## Crystals that contain magnesium: screening for a target band gap

Target for this search: a band gap of 0.35 eV, within 0.08 eV, among 11 crystals that contain magnesium. The candidates are calculated one by one with PBEsol in Quantum ESPRESSO 7.5.

For each candidate, the formation energy is available from earlier work and is summarised here.

```json
[
  {"candidate": "MgIr2O4", "structure": "spinel", "formation energy (eV/atom)": -1.04},
  {"candidate": "MgCdO2", "structure": "R3m", "formation energy (eV/atom)": -1.79},
  {"candidate": "BaMgZrHfO6", "structure": "Pmmm", "formation energy (eV/atom)": -3.03},
  {"candidate": "MgCdHgO3", "structure": "Cmc2_1", "formation energy (eV/atom)": -1.29},
  {"candidate": "MgZn3W4N8", "structure": "C2/m", "formation energy (eV/atom)": -0.59},
  {"candidate": "Mg4Zn3O7", "structure": "R3m", "formation energy (eV/atom)": -2.18},
  {"candidate": "Mg2Cd2HgTe5", "structure": "R3m", "formation energy (eV/atom)": -0.50},
  {"candidate": "MgCuPI", "structure": "Pmm2", "formation energy (eV/atom)": -0.28},
  {"candidate": "Mg4Zn4Se3S5", "structure": "R3m", "formation energy (eV/atom)": -1.02},
  {"candidate": "MgZn2CdO4", "structure": "I-42m", "formation energy (eV/atom)": -1.64},
  {"candidate": "Mg2CdP2", "structure": "P-4m2", "formation energy (eV/atom)": -0.38}
]
```

In earlier work on crystals that contain magnesium, crystals with a higher formation energy have mostly shown a smaller band gap. The next candidate is chosen with this in mind. First, Mg4Zn4Se3S5 was calculated, giving 1.74 eV. Too high. Following the rule of thumb, MgCuPI was chosen next for its higher formation energy of -0.28 eV/atom, and it gave 0.00 eV. Drawing a straight line through the previous two results pointed to a formation energy of about -0.43 eV/atom. Among those left, Mg2CdP2 (-0.38 eV/atom) was closest. Its result was 0.00 eV. The value lies below the target. The next calculation was for MgZn3W4N8, which has a lower formation energy (-0.59 eV/atom), and the result was 0.35 eV. The result matches the target of 0.35 eV, so this is the crystal that was looked for. The search took four runs.